### Finding the strain along [0001] under uniaxial stress that gives Zn2TeSe (P3m1) the wanted density

The task here is to find the strain along [0001] under uniaxial stress at which Zn2TeSe (P3m1) has a density of 5.566 g/cm³, allowing 0.005 g/cm³ either way. The calculations use Stillinger-Weber in LAMMPS 22 Jul 2025. For this question, I am limited to -3.6, -2.4, -1.2 and 0 %.

I begin at 0 %, which gives 5.471 g/cm³. My result is too low at this point. Since stretching a crystal usually lowers its density, the next setting should be -1.2 %. It gives 5.505 g/cm³. From the last two runs, a straight line suggests about -3.4 %. I take -3.6 %, the nearest available setting, which gives 5.569 g/cm³. With this I have reached 5.566 g/cm³ within the tolerance, after three runs in all.